# Search among crystals that contain bismuth by volume per atom

Which of 11 crystals that contain bismuth has a volume per atom of 25.3 Å³, within 0.7 Å³? The volume per atom is calculated for one candidate at a time with PBEsol in VASP 6.6.1.

Below, each candidate appears with its known mean atomic mass.

| candidate | structure | mean atomic mass (u) |
|---|---|---|
| TaGe2BiO6 | Amm2 | 63.1 |
| BiSbS3 | C2 | 85.4 |
| In3Au2Bi | R3m | 157.9 |
| Al4BiSbP2 | Pmm2 | 62.6 |
| InTl2Bi3 | P-3m1 | 191.8 |
| ScBiH6 | Fm-3m | 32.5 |
| SnBiSbSe4 | I-4m2 | 109.3 |
| Lu2BiP | R-3m | 147.5 |
| BaAuBi | P6_3/mmc | 181.1 |
| Cs3Bi2Br9 | P-3m1 | 109.7 |
| ZnGeBi2O6 | R3 | 65.2 |

In earlier results for crystals that contain bismuth, those with a higher mean atomic mass were mostly the ones with a larger volume per atom. This is used to pick the next candidate.

For TaGe2BiO6, the first candidate, the result is 15.2 Å³. This is too low, so a crystal with a higher mean atomic mass comes next: Lu2BiP, whose mean atomic mass is 147.5 u. It gives 24.1 Å³. A straight line through the last two results puts the target at a mean atomic mass of about 158.9 u. Of the candidates left, In3Au2Bi comes nearest (157.9 u), and it gives 24.7 Å³. That is close enough to 25.3 Å³, so the search stops after three runs.